This search seeks the biaxial strain in the (0001) plane at which the density of ZnS (P6_3mc) equals 4.11 g/cm³ within 0.01 g/cm³, computed with PBEsol in VASP. The accessible settings are restricted to -1.2, 0, +1.2 and +2.4 %.

At +2.4 %, the result is 4.07 g/cm³. With the value too low, the next step follows from physics: stretching a crystal usually lowers its density. Hence 0 %, giving 4.21 g/cm³. From a straight line through the last two points, the target lies near +1.7 %. The run at +1.2 %, closest to it, yields 4.14 g/cm³. The neighbouring settings +1.2 % and +2.4 % bracket the target of 4.11 g/cm³, but neither result is within tolerance. The closest is +1.2 %, with 4.14 g/cm³. Linear interpolation between the two reaches the target at about +1.7 %.